Using PBEsol in GPAW 26.7.0, we search for the pressure at which the lattice parameter a of ZnCdF4 (Cmmm) equals 6.7770 Å to within 0.0100 Å. In answering this, we are restricted to the settings at which a run can be made, namely 0, 3, 6, 9 and 12 GPa.

At 0 GPa, the first calculation gives a value of 6.9531 Å. To correct a value that is too high, we use the fact that pressure usually shortens the lattice parameters. It points to 3 GPa as the next setting, for which we find 6.8792 Å.

A straight line through the last two runs reaches the target at about 7.1 GPa. The nearest available setting is 6 GPa, which gives 6.8146 Å. Fitting a straight line to the last two points, we expect the target at about 7.7 GPa, so the next run is at 9 GPa, the nearest available setting. It yields 6.7567 Å. The target of 6.7770 Å falls between the results for 6 GPa and 9 GPa, two adjacent settings, and neither is close enough to count. We therefore report the closer one, 9 GPa, with 6.7567 Å, and note that a linear estimate puts the target at about 7.9 GPa.